Which of 13 antimony-doped crystals that contain selenium has a substitution energy of 2.02 eV, within 0.08 eV? To answer this, the substitution energy is calculated for one candidate at a time with PBE+D3(BJ) in VASP 6.6.1. Earlier calculations give the change in volume per atom of each candidate, as listed below.

```
candidate	crystal structure	defect	change in volume (%)
Ga6In6TeSe9S2	P31m	Sb-doped, cell of 24 atoms	0.9
W4TeSe7	P3m1	Sb-doped, cell of 48 atoms	0.4
TaWMo2Se8	Pmm2	Sb-doped, cell of 24 atoms	0.1
Ga4TeSe3	P3m1	Sb-doped, cell of 32 atoms	-0.8
TiMoSe3S	P3m1	Sb-doped, cell of 24 atoms	0.5
HfSeS	P3m1	Sb-doped, cell of 27 atoms	1.1
ReMoSeS3	P3m1	Sb-doped, −3% biaxial strain in the (0001) plane, cell of 24 atoms	0.3
TeSe	P3_221	Sb-doped, +1.6% biaxial strain in the (0001) plane, cell of 24 atoms	0.0
Pt2SnSe6	P-3m1	Sb-doped, cell of 36 atoms	0.4
NbWTe2Se2	P3m1	Sb-doped, cell of 24 atoms	-0.8
TiSn3Se4S4	P3m1	Sb-doped, cell of 36 atoms	0.0
Sn2SeS3	P3m1	Sb-doped, cell of 36 atoms	0.0
Ga4Se3S	P3m1	Sb-doped, cell of 32 atoms	1.0
```

Previous results show a trend within antimony-doped crystals that contain selenium: a larger change in volume per atom mostly goes with a higher substitution energy. The search uses this to choose. As a starting point, Sb-doped Sn2SeS3 is calculated, giving a substitution energy of 0.94 eV. A larger change in volume per atom is needed after this low result, and Sb-doped TiMoSe3S, at 0.5 %, is calculated next, giving 1.44 eV. Joining the last two results by a straight line gives a change in volume per atom of roughly 1.1 % for the target. With a change in volume per atom of 1.1 %, Sb-doped HfSeS is the closest of those left, and its result is 4.25 eV. Because the last result is too high, Sb-doped Ga6In6TeSe9S2 is chosen next for its smaller change in volume per atom, 0.9 %. It yields 2.07 eV. With this value inside the tolerance, the search is complete after four runs.